We have 12 crystals of four elements and want one whose minimum direct gap is 1.8 eV, give or take 0.1 eV. We calculate the minimum direct gap for one candidate after another with PBEsol in VASP 6.6.1.

We start with what we have, the mean atomic mass of every candidate:

| candidate | structure | mean atomic mass (u) |
|---|---|---|
| Sc2AlInN4 | I4/mmm | 35.97 |
| Zr2SiGeO8 | Pmmm | 34.26 |
| Al5InAs3P3 | P1 | 47.28 |
| Sc2Al3BN6 | Cm | 22.14 |
| LiScAs2O7 | C2 | 28.52 |
| CaMgC2N4 | C2/m | 18.05 |
| KYTi2O6 | I-42m | 31.97 |
| MgCdHgTe3 | Imm2 | 120.02 |
| Mg6TeSO12 | R-3 | 24.87 |
| SiGeSn2O8 | P3m1 | 38.84 |
| CdPbTeS | P3m1 | 119.82 |
| KInP2O7 | C2 | 29.81 |

Among crystals of four elements, a higher mean atomic mass mostly goes with a smaller minimum direct gap, judging by earlier results. That guides our choice here.

First up is Al5InAs3P3. It comes out at 1.5 eV. Too low. We move to a lower mean atomic mass and take SiGeSn2O8, whose mean atomic mass is 38.84 u. It gives 1.8 eV. So this is the crystal we are looking for, and we stop after two runs.